**Finding the biaxial strain in the (0001) plane that gives CaSi2 (R-3m) a chosen strain normal to the plane**

Using the unnamed code with PBEsol, we search for the biaxial strain in the (0001) plane at which CaSi2 (R-3m) reaches a strain normal to the plane of 1.0 %, within 0.1 %. Calculations are available only at the following settings: -2.4, -1.2, +1.2 and +2.4 %.

Our starting point is -1.2 %, which gives 0.5 %. The value so far is too low. Since a crystal that is stretched in a plane usually gets thinner across it, the next setting should lie on the side this indicates, so we try -2.4 %. It gives 1.0 %. With this, the target of 1.0 % is met within the tolerance, and the search is complete.